We want the pressure at which Al6Sb2As3P (Cm) has a band gap of 0.54 eV. A deviation of up to 0.02 eV is acceptable. The calculations use PBE in GPAW 26.7.0. Runs are available only at 0, 2, 4 and 8 GPa.

At 0 GPa, the first run yields 0.87 eV. The first run used an extreme setting. Its value is too high. Only settings on one side remain. The next run uses 2 GPa. It gives 0.78 eV.

A straight line through the last two runs reaches the target at about 7.3 GPa. The nearest available setting is 8 GPa. It gives 0.54 eV. This falls within the tolerance. No further runs are needed.